This search asks which share of Sc replaced by Y gives CuScO2 (R-3m) a band gap of 3.688 eV, with a tolerance of 0.020 eV. The answer comes from a series of calculations with HSE06 in the unnamed code. Only 0, 33.3, 66.7 and 100 % are available as settings for the runs, and any answer must be chosen from among them.

We begin with a first run at 66.7 %, which gives 3.781 eV. This is too high, but from a single run we cannot yet tell which way to go, so we make a second run at 100 %. It gives 3.932 eV. The last two runs define a straight line that crosses the target at around 46 %. At 33.3 %, the closest setting to that, the result is 3.675 eV. That result is close enough to the target, 3.688 eV, and the search ends after three runs.